# Selecting a crystal by shear modulus from crystals of two elements

The goal is a shear modulus of 65.2 GPa, with a tolerance of 2.0 GPa. We go through 8 crystals of two elements one at a time and calculate the shear modulus with SevenNet-l3i5 in SevenNet 0.13.0.

Earlier calculations provide the following values of the volume per atom for the candidates.

| candidate | structure | volume per atom (Å³) |
|---|---|---|
| PtS | rock salt | 16.57 |
| Si5Ge7 | P3m1 | 22.34 |
| Gd2O3 | P-4m2 | 16.64 |
| Al5Ru | I4/mcm | 16.79 |
| Ni2Pd | CdI2 type | 12.67 |
| Fe3Pt2 | P4/mmm | 13.51 |
| MnNi | CsCl type | 12.42 |
| GeSn | wurtzite | 29.15 |

The choice follows a trend in earlier results for crystals of two elements: where the volume per atom is larger, the shear modulus is mostly lower.

1. The search begins with Al5Ru. Its shear modulus comes out at 28.8 GPa.
2. The result lies below the target. We move to a smaller volume per atom and take MnNi (12.42 Å³), which yields 64.0 GPa.

The calculation for MnNi returns 64.0 GPa, close enough to 65.2 GPa. The search takes two runs.